The task is to find which of 16 crystals that contain zinc has a band gap of 5.195 eV, within 0.200 eV. The band gap is calculated for one candidate at a time with evGW0@r2SCAN in VASP. Structural relaxation was carried out separately, with HSE06, before the present calculations.

For all candidates, the mean atomic mass is available in advance. The values are as follows.

| candidate | mean atomic mass (u) |
|---|---|
| TiZn2SnO6 (R3) | 39 |
| MgZnC2N4 (P2/m) | 21 |
| Zn2GeSnO6 (R3) | 42 |
| ZnCN2 (R-3m) | 26 |
| HfZn2SnO6 (R3) | 52 |
| ZnTe (P6_3mc) | 96 |
| ZnCu2SiTe4 (I-42m) | 91 |
| Mg3ZnC4N8 (R-3m) | 19 |
| ZnSnAs2 (I-42d) | 83 |
| Cu2ZnSnS4 (I-4) | 55 |
| ZnGeS3 (R-3) | 47 |
| Zn3P2 (P4_2/nmc) | 52 |
| Mg2ZnCdTe4 (Cm) | 92 |
| MgZn3C4N8 (R-3m) | 24 |
| ZnSiAs2 (I-42d) | 61 |
| ZnAl4As4Se (R3m) | 55 |

For crystals that contain zinc, previous results indicate that the band gap is mostly smaller when the mean atomic mass is higher. This is used to order the candidates.

Starting with TiZn2SnO6, the result was 4.937 eV.

As the value is too low, the search moved to a lower mean atomic mass, choosing MgZn3C4N8 (24 u). The calculation gave 4.269 eV.

The rule of thumb did not hold for MgZn3C4N8, whose result lies further from the target. The mean atomic mass alone is not decisive, so the search proceeds. As the value is too low, the search moved to a lower mean atomic mass, choosing Mg3ZnC4N8 (19 u). The calculation gave 5.130 eV.

This identifies the crystal in question, and no further candidates were examined.